Let us find the pressure at which ZrHfSe2O2 (Pmm2) reaches a lattice parameter c of 7.3754 Å, to within 0.0100 Å. We try settings one at a time, calculating each with UPET at the PET-MAD-S 1.6+D3(BJ) level. Only the settings 0, 2.5, 5 and 10 GPa are open to us, so we work with these.

At 10 GPa, the first calculation gives 7.2584 Å.

The value so far is too low. Since pressure usually shortens the lattice parameters, the next setting should be 5 GPa. It gives 7.3754 Å.

That meets the target: at 5 GPa, the value is 7.3754 Å, which is close enough to 7.3754 Å. The search took two runs.